### Finding the pressure at which In2PI (P-6m2) reaches a target lattice parameter c

We look for the pressure that brings the lattice parameter c of In2PI (P-6m2) to 17.4432 Å (tolerance 0.1000 Å), using rev-vdW-DF2 in Quantum ESPRESSO. Runs are possible only at 0, 1, 2 and 4 GPa.

At 0 GPa, the first result is 19.7328 Å. The current result is too high. It is known that pressure usually shortens the lattice parameters. This points to 1 GPa, which gives 18.8769 Å. A straight line through the last two runs reaches the target near 2.7 GPa. The nearest available setting is 2 GPa, which gives 18.4079 Å. By a straight line through the two latest runs, the target falls at about 4.1 GPa. The closest setting, 4 GPa, yields 17.4566 Å. The setting 4 GPa meets the target with 17.4566 Å.